Searching crystals that contain arsenic for a target maximum zone-centre phonon frequency without LO shift

We screened 8 crystals that contain arsenic for a maximum zone-centre phonon frequency without LO shift of 369.21 cm⁻¹, within 5.00 cm⁻¹, by calculating one candidate at a time with PBE in VASP 6.6.1. Prior calculations supplied the bulk modulus for the candidates, which is tabulated as follows.

| candidate | structure | bulk modulus (GPa) |
|---|---|---|
| Ga6AsP5 | C2 | 73.7 |
| BaMg2As2 | P-3m1 | 45.1 |
| Fe2SbAsS2 | Pc | 127.9 |
| Zr2Co2SbAs | R3m | 142.3 |
| ZnGeAs2 | I-42d | 59.3 |
| Ga2SbAs | P3m1 | 50.9 |
| TaNbAsP | Pc | 182.4 |
| Mo2AsP | Pmn2_1 | 182.7 |

For crystals that contain arsenic, earlier results indicated that the maximum zone-centre phonon frequency without LO shift was mostly higher when the bulk modulus was higher. The choice of candidates followed this trend. The first candidate was Fe2SbAsS2, with a calculated maximum zone-centre phonon frequency without LO shift of 442.15 cm⁻¹. This result was too high, so a crystal with a lower bulk modulus was taken next: Ga6AsP5, with 73.7 GPa, gave 366.90 cm⁻¹. This crystal was accordingly the one sought, and no further candidates were examined after two runs.